Task: find the number of layers that gave InS (P6_3/mmc) a minimum direct gap of 1.87 eV, to within 0.05 eV. The calculations were done with LDA in FLEUR MaX-R8.1. The structures used here had first been relaxed with a different method, PBE+D3(BJ). Calculations were limited to the settings 1, 2, 3 and 4 layers.

We began at 4 layers and obtained 0.91 eV. With the first run at the end of the available range and its result too low, every remaining candidate lay on one side. We took 2 layers next and obtained 1.29 eV. The result had moved towards the target without reaching it, so 1 layer was tried next, with 1.84 eV as the result. The run at 1 layer gave 1.84 eV, which was within the tolerance, so the search ended there.